Here's the question: at which pressure does the lattice parameter c of Al2GaInO6 (R3) reach 13.470 Å, to within 0.008 Å? We answer it with PBE calculations in VASP. Here the choice is fixed in advance: a run is possible at 0, 2, 4 and 6 GPa and at no other setting.

Starting with 0 GPa, the result is 13.577 Å.

Here is the reasoning. The value is too high, and pressure usually shortens the lattice parameters. Following that, we pick 4 GPa and get 13.465 Å. That is within the tolerance, so we stop.